Using VASP 6.6.1 with PBEsol, candidates from 12 crystals that contain indium are calculated one by one until one has a mean nearest-neighbour distance of 2.689 Å within 0.030 Å. The table below lists the mean atomic mass of each candidate, which is already known.

| candidate | mean atomic mass (u) |
|---|---|
| Ga2InSb3 (I-4m2) | 103.26 |
| In3SbP2 (Pm) | 88.03 |
| GaIn4As4N (Imm2) | 84.27 |
| Al5InSb5As (Pm) | 77.79 |
| Ga2InN3 (I4/mmm) | 49.38 |
| In4BSb2P3 (Cm) | 80.65 |
| Li3InCo2O6 (C2/m) | 29.12 |
| GaIn4Sb2As3 (Cm) | 99.73 |
| InAuTe2 (I-42d) | 141.75 |
| InAuPd (half-Heusler) | 139.40 |
| InAg6Pb (P4/mmm) | 121.16 |
| ScInW2O8 (P-3m1) | 54.62 |

The choice is guided by earlier results for crystals that contain indium: where the mean atomic mass is higher, the mean nearest-neighbour distance is mostly larger too.

A first calculation, for GaIn4As4N, returns 2.467 Å.

That is too low, so a crystal with a higher mean atomic mass is next: Ga2InSb3, whose mean atomic mass is 103.26 u. It gives 2.686 Å.

The search ends here, after two runs: this crystal meets the target, 2.689 Å.